## How the thickness of a film with (11-20) faces sets the mean nearest-neighbour distance of ZnBeS2 (R3m)

The aim here is to find the thickness of a film with (11-20) faces at which ZnBeS2 (R3m) has a mean nearest-neighbour distance of 2.099 Å, to within 0.002 Å, using PBEsol in the unnamed code. The calculations are limited to a fixed set of settings, namely 3.6, 5.4, 7.2 and 9 Å.

A first calculation at 9 Å yields 2.115 Å. With the first run already at an end of the range and its value too high, there was just one direction left to go. Moving that way to 5.4 Å gave 2.098 Å. That is within the tolerance, so the search stops here.